# NaCrSe2 (C2/m): pressure needed for a given lattice parameter c

Target: a lattice parameter c of 7.133 Å (within 0.008 Å) for NaCrSe2 (C2/m). The pressure is varied and each setting is calculated with PBE in Quantum ESPRESSO 7.5. The entries for this crystal cover 0, 1, 2 and 3 GPa and no other settings.

First run: 0 GPa, giving 7.246 Å. So far the value is too high. It is known that pressure usually shortens the lattice parameters. Accordingly 1 GPa is tried next and yields 7.187 Å.

The last two results, joined by a straight line, point to about 1.9 GPa. At 2 GPa, the nearest setting, the result is 7.135 Å. This satisfies the tolerance. No more settings are tried.